### A target mean nearest-neighbour distance among crystals that contain germanium

The task: find one of 10 crystals that contain germanium whose mean nearest-neighbour distance is 2.5935 Å, within 0.0300 Å. We calculate candidates one by one with rev-vdW-DF2 in VASP 6.6.1.

The mean atomic mass needs no new calculation. The table shows it for each candidate.

\begin{tabular}{lr}
\hline
candidate & mean atomic mass (u) \\
\hline
Cu2Ge2TeSe3 (Pm) & 79.61 \\
Ge2O3 (R-3) & 38.65 \\
GeSn2Pb (Pm) & 129.31 \\
ScGeSbTe3Se (Pm) & 100.16 \\
CdGe2SnO4 (P4mm) & 55.05 \\
SiGe3C2 (P3m1) & 45.00 \\
ZrGeSn2Se4S4 (P3m1) & 70.45 \\
InGeSb3Te7 (P3m1) & 120.49 \\
Ge6Sn2SeS7 (Cm) & 61.04 \\
GeSn3S4 (Cm) & 69.62 \\
\hline
\end{tabular}

We draw on earlier results for crystals that contain germanium. In these, a higher mean atomic mass mostly means a larger mean nearest-neighbour distance. That steers the choice.

The search begins with Ge2O3, at a mean nearest-neighbour distance of 1.9250 Å. This is too low. So we pick a crystal with a higher mean atomic mass: ScGeSbTe3Se, with 100.16 u. It gives 2.8287 Å. We draw a straight line through the last two points. It predicts the target near a mean atomic mass of 84.15 u. The closest remaining candidate is Cu2Ge2TeSe3 (79.61 u). Its result is 2.5840 Å. This is within the tolerance of the target, and the search stops after three runs.